Choice of a crystal with a prescribed maximum gap near the Fermi level from cobalt-doped crystals

This section looks among 11 cobalt-doped crystals for one whose maximum gap near the Fermi level lies within 0.1 eV of 0.5 eV. Each candidate was calculated in turn with PBEsol in the unnamed code.

Earlier calculations give the change in volume per atom for every candidate, as shown below.

```
candidate   crystal structure                      defect  change in volume (%)
KAgO                   I4/mmm  Co-doped, cell of 36 atoms                -0.970
AlAgO2               P6_3/mmc  Co-doped, cell of 32 atoms                -0.380
CsLiMoO4                F-43m  Co-doped, cell of 28 atoms                 0.903
CuPN2                   I-42d  Co-doped, cell of 32 atoms                 1.302
Si2N2O                 Cmc2_1  Co-doped, cell of 40 atoms                 1.473
Si13Sn                     R3  Co-doped, cell of 28 atoms                -1.705
GaN               zinc blende  Co-doped, cell of 32 atoms                -0.208
MgMnCr4Se8              F-43m  Co-doped, cell of 28 atoms                -1.574
Mg2C             antifluorite  Co-doped, cell of 48 atoms                -1.014
NbAlO4                   Pnc2  Co-doped, cell of 24 atoms                -0.412
SiN2                     Pa-3  Co-doped, cell of 48 atoms                 0.290
```

The choice was guided by earlier results for cobalt-doped crystals, in which a larger change in volume per atom mostly came with a larger maximum gap near the Fermi level.

1. I began with Co-doped Si13Sn, which gave 0.2 eV.
2. With the result too low, a larger change in volume per atom was called for, and Co-doped MgMnCr4Se8 (-1.574 %) came next, giving 0.2 eV.
3. To bring the value up, I chose Co-doped Mg2C, whose change in volume per atom is larger at -1.014 %. Its result was 0.2 eV.
4. This is too low, so I turned to a crystal with a larger change in volume per atom: Co-doped NbAlO4, whose change in volume per atom is -0.412 %. It gave 1.1 eV.
5. I estimated the required change in volume per atom at about -0.813 % with a straight line through the last two points. Co-doped KAgO, at -0.970 %, was the closest match left and gave 0.7 eV.

The search produced no crystal with the desired property. The closest value, 0.7 eV, was obtained for Co-doped KAgO. According to the computed results and the selection rule, a suitable crystal should have a change in volume per atom between -1.014 % and -0.970 %, but none of the candidates still untried has a change in volume per atom in that range.